**Identification of a crystal with a target minimum direct gap among crystals of space group C2 that contain oxygen**

Among 9 crystals of space group C2 that contain oxygen, the one with a minimum direct gap of 2.664 eV, within 0.070 eV, was sought. The minimum direct gap was calculated for one candidate at a time at the PW91 level with GPAW 26.7.0. Prior to these calculations, all structures were relaxed at the PBE level.

The candidates are listed below together with their known mean atomic mass.

| candidate | mean atomic mass (u) |
|---|---|
| Li2HfMoO6 | 38 |
| Si2SnO6 | 30 |
| Al3BiAs2O12 | 35 |
| Al3As2PO12 | 25 |
| TiSiO4 | 23 |
| ScInSi2O7 | 30 |
| SnSiO4 | 35 |
| Au2BiAsO8 | 67 |
| Sb2AsPO10 | 36 |

For crystals of space group C2 that contain oxygen, earlier results indicate that the minimum direct gap is mostly smaller when the mean atomic mass is higher. This relation was applied in selecting the candidates.

1. The first candidate was Al3As2PO12, for which a minimum direct gap of 4.216 eV was obtained.
2. The result lay above the target. Accordingly, a candidate with a higher mean atomic mass was selected, namely Li2HfMoO6 (38 u), which gave 2.654 eV.

This crystal matches the target of 2.664 eV within the tolerance and was accordingly taken as the result of the search.